Which of 12 crystals of space group R-3m has a minimum direct gap of 3.7 eV, within 0.2 eV? The minimum direct gap is calculated with PBEsol in Quantum ESPRESSO 7.5, one candidate at a time.

Known values of the mean atomic mass for all candidates:

| candidate | mean atomic mass (u) |
|---|---|
| Zr3HfO8 | 48.35 |
| Ba10Br4N5Cl | 89.92 |
| SrCaI2F2 | 69.92 |
| LiSbSe2 | 71.66 |
| CaGeS2 | 44.21 |
| CaMgO2 | 24.10 |
| KYO2 | 40.00 |
| Ba2CaB2O6 | 39.30 |
| Ca2HN | 23.79 |
| CsAsF6 | 40.23 |
| NaInF4 | 35.63 |
| TlBiTe2 | 167.14 |

Among crystals of space group R-3m, a higher mean atomic mass has mostly gone with a smaller minimum direct gap in earlier results, and the search uses this as a guide. For the first candidate, TlBiTe2, the minimum direct gap comes out as 0.2 eV. Too low, so the search moves to a lower mean atomic mass. The choice is Ba10Br4N5Cl, with 89.92 u, which gives 1.0 eV. This is too low, so the next candidate has a lower mean atomic mass: CaMgO2, at 24.10 u. It gives 4.4 eV. A straight line through the last two results puts the target at a mean atomic mass of about 37.65 u. Of the crystals left, Ba2CaB2O6 comes nearest (39.30 u) and gives 4.3 eV. To lower the result, a crystal with a higher mean atomic mass is taken: Zr3HfO8 (48.35 u). Its result is 3.7 eV. Its result meets the target of 3.7 eV within the tolerance, and the search among the crystals ends.